# Locating a crystal with a set band gap among crystals of three elements

Sought: one of 10 crystals of three elements with a band gap of 4.092 eV, within 0.200 eV. Candidates are calculated one at a time with r2SCAN in GPAW. The formation energy of each candidate, known from earlier calculations, is listed below.

```
candidate	structure	formation energy (eV/atom)
Cu2GeS3	Imm2	-0.426
Sr4Cl5F3	P-43m	-3.196
YScN2	P4/nmm	-2.026
HfZnO3	R3c	-2.862
Mo2Si3Ge	Amm2	-0.357
Fe6NiPt	P-6m2	-0.016
NiPdSi2	P2_1	-0.262
HfSiO4	I4_1md	-3.102
Sr2AuC	Cmcm	0.120
MgZn2Se3	Imm2	-1.047
```

For crystals of three elements, earlier results link a higher formation energy to a smaller band gap in most cases. The choice follows this rule.

For Sr4Cl5F3, the first candidate, the band gap is 5.801 eV. This is too high, so the next candidate has a higher formation energy: HfZnO3, with -2.862 eV/atom. It gives 4.269 eV. This meets the target within the tolerance, so the search ends here with this crystal.